Search among 15 crystals of three elements for an effective hole mass of 0.8 mₑ, tolerance 0.1 mₑ. Method: PBEsol in VASP 6.6.1, one candidate per run.

The candidates and their band gap, as found in earlier calculations, are as follows.

| candidate | structure | band gap (eV) |
|---|---|---|
| Be2TeSe | P-4m2 | 1.7 |
| Mg4Ta2S9 | P-3c1 | 1.0 |
| Ga3InN4 | Amm2 | 0.8 |
| AlGa2N3 | C2/c | 1.5 |
| TiSnO3 | Amm2 | 1.2 |
| AlCuTe2 | I-42d | 1.1 |
| Li3AlH6 | R-3 | 3.4 |
| Mg7Se6S | Imm2 | 2.5 |
| SrHfS3 | cubic perovskite | 0.5 |
| Al3As2P | Cc | 1.3 |
| LiInO2 | I4_1/amd | 1.9 |
| CaAl2C2 | P-3m1 | 0.7 |
| ZrSiO4 | P2_12_12 | 3.1 |
| Si7GeC8 | F-43m | 1.3 |
| SrHfO3 | P6_3/mmc | 3.7 |

In earlier results for crystals of three elements, band gap and effective hole mass mostly rise together. A larger band gap points to a larger effective hole mass. The next candidate is picked on that basis. We start with Be2TeSe. Result: 0.3 mₑ. The result is below target. We move to a larger band gap and pick ZrSiO4 (3.1 eV). Result: 1.5 mₑ. A straight line through the last two results puts the target at a band gap of about 2.3 eV. Of those left, Mg7Se6S comes nearest (2.5 eV). It gives 0.8 mₑ. This is the crystal that was looked for. The search ends after three runs.